Search of crystals that contain nitrogen for a set value of band gap

Which of 10 crystals that contain nitrogen has a band gap of 2.6 eV, within 0.1 eV? To answer this, the band gap is calculated for one candidate at a time with r2SCAN+rVV10 in VASP 6.6.1. Before these calculations, the crystal structures were relaxed with PBE. The table below gives the known mean atomic mass of each candidate.

```
candidate     structure  mean atomic mass (u)
Hf5SiN8            R-3m                  73.8
YScAl8In2N12         Cm                  31.1
Sc3AlN4           Pm-3m                  27.2
GaInN2               Pm                  53.1
ScAlGa4N6          P3m1                  36.2
ZrN           NiAs type                  52.6
Hf4CN3            Pm-3m                  96.0
Ge5SnN8           F-43m                  42.4
BaNa4N2        I4_1/amd                  36.8
SiGe5N8            R-3m                  35.9
```

Previous work on crystals that contain nitrogen shows that a higher mean atomic mass usually goes with a smaller band gap. Within crystals that contain nitrogen, this serves as a guide when choosing which candidate to calculate.

For YScAl8In2N12, the first candidate, the band gap comes out at 2.9 eV. Since the result exceeds the target, ScAlGa4N6 is chosen next for its higher mean atomic mass of 36.2 u. Its value is 2.6 eV. This is the crystal sought, as its value is close enough to 2.6 eV.